This search concerns Ga2Cu2Se3S (C2): which pressure brings its change in volume per atom to −2.8 %, within 0.2 %? Each run is a calculation with HSE06 in the unnamed code. The runs are restricted to the settings 1, 2, 3 and 4 GPa. Intermediate values cannot be computed.

Starting at 3 GPa, the result is −3.9 %. The result falls short of the target. To find which way to go, a further run is made at 2 GPa, which gives −2.7 %. The result lies within the tolerance of the target value, so the search is complete after two runs. Interpolating between the runs gives about 2.08 GPa for a value of exactly −2.8 %.